The goal is a maximum zone-centre phonon frequency without LO shift of 371 cm⁻¹, with a tolerance of 20 cm⁻¹. We go through 12 crystals of space group P4/mmm one at a time and calculate the maximum zone-centre phonon frequency without LO shift with LDA in VASP.

Earlier calculations give the mean nearest-neighbour distance of each candidate, as listed below.

```
candidate  mean nearest-neighbour distance (Å)
Al2CoCu                                  2.455
LiGaO2                                   1.892
NiW                                      2.612
NbAlPb2O6                                2.065
MgCdTe2                                  2.954
TaAl2W                                   2.738
IrRu                                     2.671
TiZn6W                                   2.668
TaAlPb2O6                                2.065
ScGaN2                                   2.163
TiCo2Ir                                  2.552
MnZn2Ni                                  2.477
```

The choice follows a trend in earlier results for crystals of space group P4/mmm: where the mean nearest-neighbour distance is larger, the maximum zone-centre phonon frequency without LO shift is mostly lower.

1. We start with TaAl2W, which gives 332 cm⁻¹.
2. The result lies below the target. We move to a smaller mean nearest-neighbour distance and take IrRu (2.671 Å), which yields 182 cm⁻¹.
3. The result for IrRu moves away from the target, against the rule of thumb, so the mean nearest-neighbour distance does not decide the outcome alone. The search continues. Since the value is too low, the next choice is Al2CoCu, with a smaller mean nearest-neighbour distance of 2.455 Å. The calculation returns 374 cm⁻¹.

With this result, the crystal matches the target, and the search finishes.